Which of the 9 crystals of space group R-3m has a mean nearest-neighbour distance of 2.4372 Å, within 0.0200 Å? We calculate the mean nearest-neighbour distance of one candidate after another with PET-OMat-S in UPET.

The mean atomic mass is already known for every candidate and is listed below:

```
candidate  mean atomic mass (u)
Ga2TeS                     74.8
CoNiGe4                    68.0
Sc4GaPt3                  104.3
MnS                        43.5
AlIn3N4                    53.4
Y4MgScOs2                 100.7
RbNbN2                     51.6
CoMo3                      86.7
Hf3TiN4                    79.9
```

Earlier results for crystals of space group R-3m show that those with a higher mean atomic mass mostly have a larger mean nearest-neighbour distance, and we use this to guide the choice of the next candidate.

Y4MgScOs2 is calculated first, and its mean nearest-neighbour distance is 3.0473 Å. The result is too high, so we pick AlIn3N4, which has a lower mean atomic mass of 53.4 u. Its calculation gives 2.2576 Å. A straight line through the last two results puts the target at a mean atomic mass of about 64.2 u. Of the candidates left, CoNiGe4 comes nearest with 68.0 u, and it gives 2.4440 Å. We have therefore found the crystal in question and can stop here.